Screening crystals of space group Pm-3m for a target transverse speed of sound

The aim was to identify, among 12 crystals of space group Pm-3m, a crystal whose transverse speed of sound is 5.0 km/s to within 0.1 km/s, with each candidate calculated in turn by PBEsol in SIESTA 5.4.2. From earlier calculations, the mean nearest-neighbour distance is available for all candidates. These values are listed below.

| candidate | mean nearest-neighbour distance (Å) |
|---|---|
| Mg3CuO4 | 2.11 |
| CsK3F4 | 2.75 |
| Ca3GeO | 2.54 |
| Cd3SnS4 | 2.75 |
| CaB6 | 1.87 |
| La3InN | 2.76 |
| Mg3ZnS4 | 2.58 |
| Ca3GeN | 2.58 |
| La3AlC | 2.79 |
| CaSn3Se4 | 2.99 |
| Ca3CO | 2.42 |
| Ca3SiO | 2.52 |

The choice among the candidates is guided by earlier results for crystals of space group Pm-3m, in which a larger mean nearest-neighbour distance mostly came with a lower transverse speed of sound.

Calculated first, La3AlC has a transverse speed of sound of 2.6 km/s. The value lies below the target, and the next candidate, Mg3CuO4, has a smaller mean nearest-neighbour distance of 2.11 Å. It yields 5.0 km/s. The search therefore ends with this crystal, which is the one that was sought.